## Finding the strain along [010] under uniaxial stress at which NbMoAs4 (Cm) reaches a target volume per atom

We want to know at which strain along [010] under uniaxial stress the volume per atom of NbMoAs4 (Cm) comes to 18.038 Å³, allowing 0.020 Å³ either way. PET-MAD-S 1.6 calculations in UPET will tell us. Keep in mind that runs exist for -1.2, 0, +1.2 and +2.4 % only.

We start at 0 % and get 17.793 Å³. The current value is too low. We know that stretching a crystal usually gives it more volume. That points to +1.2 % as the next setting, and it gives 17.917 Å³.

A straight line through the last two runs reaches the target at about +2.4 %. The nearest available setting is +2.4 %, which gives 18.031 Å³. The result is within the tolerance, and the search is finished after three runs.